**ZnCu2GeS4 (Ama2): biaxial strain in the (100) plane required for a given in-plane stress**

The biaxial strain in the (100) plane is sought at which ZnCu2GeS4 (Ama2) has an in-plane stress of −1.29 GPa (tolerance 0.10 GPa). Runs are done with r2SCAN in VASP. The available settings are limited to -1.5, -0.75, +0.75 and +1.5 %, and no runs are possible in between.

Run 1 at −0.75 %: −0.68 GPa.

The result so far is too high, and more stretching needs more tensile stress. On that basis the search continues with −1.5 %, which returns −1.35 GPa.

This is within tolerance of the target, and the search ends.

An interpolation between the runs places exactly −1.29 GPa at about −1.433 %.